Our task is to find the pressure for which the lattice parameter a of Au (fcc) comes to 4.033 Å, allowing a deviation of 0.005 Å. The calculations are done with PBEsol in Quantum ESPRESSO. Only a fixed set of settings is available for the runs, namely 0, 2, 4 and 8 GPa.

We begin at 4 GPa and obtain 4.048 Å. The result so far is too high. Since pressure usually shortens the lattice parameters, the next setting should lie on the side that corrects this, so we ran 8 GPa, which gave 4.022 Å. The target of 4.033 Å falls between the results of the neighbouring settings 4 GPa and 8 GPa. Because neither result is within the tolerance and there is nothing in between to try, the search ends here. The closest result, 4.022 Å, comes from 8 GPa. A straight-line estimate between the two gives about 6.3 GPa.